Which of 9 cadmium-doped crystals has a change in volume per atom of 0.7 %, within 0.1 %? We calculate the change in volume per atom one candidate at a time with PET-OMAD-S in UPET.

For each candidate, the distance to the site's neighbours is known from earlier calculations and appears below.

| candidate | crystal structure | defect | mean distance to neighbours (Å) |
|---|---|---|---|
| AlGaBiAs | R3m | Cd-doped, cell of 28 atoms | 2.7357 |
| GaInAs2 | R3m | Cd-doped, cell of 28 atoms | 2.6298 |
| Zn2TeSe | P-4m2 | Cd-doped, cell of 32 atoms | 2.6927 |
| Cu2ZnSnS4 | I-4 | Cd-doped, cell of 32 atoms | 2.4990 |
| Ga3AlAs4 | P-43m | Cd-doped, cell of 32 atoms | 2.5843 |
| Ga4SiPb | R3m | Cd-doped, cell of 24 atoms | 2.8342 |
| GaInSbP | P3m1 | Cd-doped, cell of 36 atoms | 2.6663 |
| MgZn2 | P6_3/mmc | Cd-doped, cell of 36 atoms | 3.0462 |
| HgPd | P4/mmm | Cd-doped, cell of 32 atoms | 2.8818 |

In earlier results for cadmium-doped crystals, distance to the site's neighbours and change in volume per atom mostly move in opposite directions: a larger distance to the site's neighbours tends to mean a smaller change in volume per atom.

1. First up is Cd-doped GaInAs2. Its change in volume per atom is 1.1 %.
2. Too high. We move to Cd-doped Zn2TeSe, whose distance to the site's neighbours is larger at 2.6927 Å, and get 1.3 %.
3. With Cd-doped Zn2TeSe, the result went the wrong way, so the distance to the site's neighbours clearly is not the whole story. We keep searching. With the result above the target, the next choice is Cd-doped AlGaBiAs, which has a larger distance to the site's neighbours of 2.7357 Å. Its result is 0.7 %.

With this result within the tolerance, we have found our crystal after three runs in total.